Which of these 13 crystals of space group P6_3/mmc reaches a Young's modulus of 279.56 GPa, to within 10.00 GPa? To find out, we run PBEsol calculations in Quantum ESPRESSO 7.5, one crystal after another.

For reference, the candidates and their mean nearest-neighbour distances from earlier calculations are:

| candidate | mean nearest-neighbour distance (Å) |
|---|---|
| MgBr2 | 2.582 |
| LiTaO2 | 2.108 |
| AlCuO2 | 1.868 |
| BaNa2 | 3.762 |
| Ti3Al | 2.796 |
| MgF2 | 1.922 |
| Au | 2.865 |
| LaAl3C3 | 2.132 |
| HfAlPd2 | 2.624 |
| Hf2SN2 | 2.241 |
| Pd | 2.739 |
| C | 1.534 |
| LiTaSe2 | 2.606 |

Among crystals of space group P6_3/mmc, a larger mean nearest-neighbour distance has mostly gone with a lower Young's modulus in earlier results, and the search uses this to choose candidates. Our first calculation is for Hf2SN2, with a result of 208.31 GPa. Since we fell short, the next choice is LiTaO2, with a smaller mean nearest-neighbour distance of 2.108 Å. Its result is 282.93 GPa. Since the value is within the tolerance, this is the crystal the search was meant to find.